# The band gap of crystals with the wurtzite structure: a targeted search

The aim is to find, among 11 crystals with the wurtzite structure, a crystal whose band gap is 1.067 eV to within 0.200 eV. Candidates were calculated one after another using G0W0@PBE in VASP. All calculations start from structures relaxed with PBE. The known mean atomic masses of the candidates are as follows.

| candidate | mean atomic mass (u) |
|---|---|
| MgO | 20.2 |
| MgTe | 76.0 |
| BSb | 66.3 |
| CuCl | 49.5 |
| MgSe | 51.6 |
| BeTe | 68.3 |
| SiC | 20.0 |
| BeSe | 44.0 |
| CdSe | 95.7 |
| BeO | 12.5 |
| BP | 20.9 |

Among crystals with the wurtzite structure, a higher mean atomic mass has in earlier results mostly gone together with a smaller band gap, and the search makes use of this.

A first calculation on MgTe yields 3.556 eV. The value lies above the target. CdSe, whose mean atomic mass is higher at 95.7 u, is therefore calculated next and gives 1.146 eV. The result falls within the tolerance, so this crystal is the one that was looked for, and the search ends after two runs.